Matching a target minimum direct gap within a set of crystals that contain bismuth

Objective: one of 13 crystals that contain bismuth with a minimum direct gap of 1.75 eV, to within 0.08 eV. Method: rev-vdW-DF2 in VASP, one candidate per run. The volume per atom of the candidates, known from previous calculations, is listed below.

```
candidate     structure  volume per atom (Å³)
Bi3SbTeSe3S2         Cm                 28.47
SnBiSbTe4          C2/m                 33.37
BiSCl            P6_3mc                 28.01
YbGeBiCl            R3m                 28.73
SnBi2Sb2Te7        P3m1                 33.40
PbBi2Sb2Te7        P3m1                 33.77
Ba2Bi2Se5         P-3m1                 32.04
Hg3Bi2S2Cl8        C2/m                 26.84
KBiO2              R-3m                 17.50
Sn2BiSb3Te8          Pm                 33.05
Ge2BiSb3S8           Cm                 23.55
Ca2TaBiO6          Pmm2                 16.49
GeBi2P2I2          R-3m                 28.60
```

Among crystals that contain bismuth, previous calculations indicate that those with a larger volume per atom mostly have a smaller minimum direct gap, which is used to select the next candidate.

The first candidate, Bi3SbTeSe3S2, gives a minimum direct gap of 0.27 eV.

The last value lies below the target. Moving to a smaller volume per atom, KBiO2 (17.50 Å³) is calculated, and 1.71 eV is obtained.

This is the crystal that was sought, and the search ends.